Our target is a mean nearest-neighbour distance of 2.1929 Å for Si8SnC (R3m), within 0.0030 Å. We vary the pressure and calculate each setting with MACE-MPA-0 in MACE 0.3.16. At present the workflow accepts just the settings 0, 3, 6 and 9 GPa.

The first run, at 0 GPa, gives 2.2573 Å.

The last run leaves the value too high. It is known that pressure usually brings the atoms closer together. Accordingly, the next run takes 3 GPa, giving 2.2348 Å.

A linear estimate from the last two runs puts the target near 8.6 GPa. We run the nearest available setting, 9 GPa, and get 2.1936 Å.

This falls within the tolerance, which completes the search in three runs.